A survey of crystals that contain silver for a chosen effective electron mass

Out of 12 crystals that contain silver, we look for a crystal whose effective electron mass comes to 0.58 mₑ, allowing 0.02 mₑ. Its effective electron mass is computed candidate by candidate with PBE in VASP 6.6.1. Before the search begins, it helps to recall the band gap of each candidate, which earlier calculations have already provided. These values are given in the following table.

```
candidate,structure,band gap (eV)
Sr2InAgO4,P4/mmm,1.1
NaAgSe,I4/mmm,1.5
Ag3BO3,R-3c,0.9
Rb5AgSe3,P-62m,0.9
Ag3BiSe3,R3c,0.6
Na2LiAg2F5,Imm2,0.8
Ag3AuCl4,P-43m,0.7
Cs3KAg2Bi2,Pm,0.7
ScAg3Cl4F2,I4/mmm,2.6
AlInAg2O4,P-1,0.8
KAgSnF6,F-43m,1.7
KNaAg2Se2,Cm,0.5
```

Among crystals that contain silver, a larger band gap has mostly gone together with a larger effective electron mass in earlier results, and the search uses this to decide which candidate to try. The search begins with Na2LiAg2F5, which yields 0.52 mₑ. Because the last value is too low, the next candidate should have a larger band gap. Sr2InAgO4, at 1.1 eV, is chosen and yields 0.30 mₑ. The result for Sr2InAgO4 moved away from the target, against the rule of thumb, so the band gap is clearly not all that counts. The search continues nonetheless. Being below the target, the result points toward a larger band gap, so we calculate ScAg3Cl4F2 (2.6 eV) and find 0.58 mₑ. With that, the search is over, since this crystal matches the target within the tolerance after three runs.